The pressure at which SmO (rock salt) reaches a chosen maximum zone-centre phonon frequency without LO shift

We look for the pressure that brings the maximum zone-centre phonon frequency without LO shift of SmO (rock salt) to 289.92 cm⁻¹, allowing a deviation of 4.00 cm⁻¹. Each run uses PBE in VASP. Only the settings 0, 3, 6 and 12 GPa are available for the runs, so the answer has to be one of these.

The first run, at 0 GPa, gives 268.03 cm⁻¹. Next comes 6 GPa, which gives 307.34 cm⁻¹. It is chosen because the first run, made at the extreme setting, gave a value that was too low, so only settings on the opposite side are left to try. The linear estimate from the last two runs is about 3.3 GPa. The closest setting we can use is 3 GPa, and there the result is 288.87 cm⁻¹. This meets the target of 289.92 cm⁻¹ within the tolerance, and the search ends.

Every calculation mentioned above appears in the table below, listed in the order it was run.

| pressure (GPa) | max. phonon at Γ, no LO shift (cm⁻¹) |
|---|---|
| 0 | 268.03 |
| 6 | 307.34 |
| 3 | 288.87 |